# Finding a target Debye temperature among crystals that contain oxygen

The task: among 10 crystals that contain oxygen, find one with a Debye temperature of 378.68 K, within 10.00 K. Each candidate is calculated in turn with SevenNet-0 in SevenNet.

We start from earlier calculations. They give the following volume per atom for the candidates.

| candidate | volume per atom (Å³) |
|---|---|
| CsRbCu2O4 (Amm2) | 21.7 |
| ZrHfGe2O8 (I-4m2) | 12.0 |
| MgHfCdGeO6 (R3) | 11.4 |
| NaMn2HO5 (Cm) | 11.6 |
| Zr3GeO8 (Pmmm) | 12.5 |
| AlInCu2O4 (C2/m) | 12.3 |
| ZrFeO3 (R3c) | 12.3 |
| Mg2Zn3CdO6 (Cm) | 13.1 |
| In2SiO5 (Pnma) | 13.9 |
| K2In2TeSO2 (Pmm2) | 27.5 |

Among crystals that contain oxygen, a larger volume per atom mostly goes with a lower Debye temperature. Earlier results show this. We use it to pick the next candidate.

The first candidate is AlInCu2O4. Its Debye temperature comes out at 418.73 K. Above target, so the search turns to a larger volume per atom. In2SiO5 has 13.9 Å³ and gives 402.52 K. Too high. We move to a larger volume per atom and pick CsRbCu2O4 (21.7 Å³). The result is 187.63 K. The search ends here without a match. From the results so far and the rule behind the search, the wanted crystal should have a volume per atom between 13.9 Å³ and 21.7 Å³. None of the untried candidates falls in that range. The closest result came from In2SiO5, at 402.52 K.